Determination of the thickness of a film with (10-10) faces at which InP (wurtzite) attains a specified ionisation energy

This entry determines, by calculations with HSE06@PBE in GPAW, the thickness of a film with (10-10) faces that brings the ionisation energy of InP (wurtzite) to 5.57 eV within 0.01 eV. The calculations start from structures relaxed beforehand with PBEsol. The available runs are limited to the settings 3.6, 7.2, 10.8 and 14.4 Å.

Starting at 3.6 Å, one obtains 5.69 eV. At the extreme setting used first, the value was too high. This leaves only the settings on one side to be tried. The run at 10.8 Å gives 5.53 eV. The target lies between the results at 3.6 Å and 10.8 Å, so the next run is at 7.2 Å, between them. It gives 5.57 eV. The result meets the target within the tolerance, and the search stops here, after three runs.